For SrC2 (I4/mmm), the strain along [001] under uniaxial stress is varied until the maximum zone-centre phonon frequency without LO shift equals 1852 cm⁻¹ within 1 cm⁻¹. All runs use PET-OMat-S in UPET 0.3.1. Only the settings 0, +1, +2 and +3 % can be used for runs.

The search begins at +2 %, which gives 1836 cm⁻¹. This is too low. With one run, the direction is not yet known, so a second run is made at +1 %, giving 1843 cm⁻¹. The last two runs, joined by a straight line, point to about −0.3 %. At 0 %, the nearest available, 1851 cm⁻¹ is obtained. The target is reached within the tolerance, and the search is stopped.